# Density of La (hcp) as a function of pressure

This section describes a search for the pressure that brings the density of La (hcp) to 6.5 g/cm³, within a tolerance of 0.1 g/cm³. All runs used r2SCAN in VASP. Only the settings 0, 2, 4 and 8 GPa are accessible in these calculations.

At 0 GPa, the first calculation yields 6.1 g/cm³. Our value is too low. We know that pressure raises the density, so the next setting to try is 2 GPa, and it yields 6.5 g/cm³. The result falls within the tolerance, which completes the search after two runs.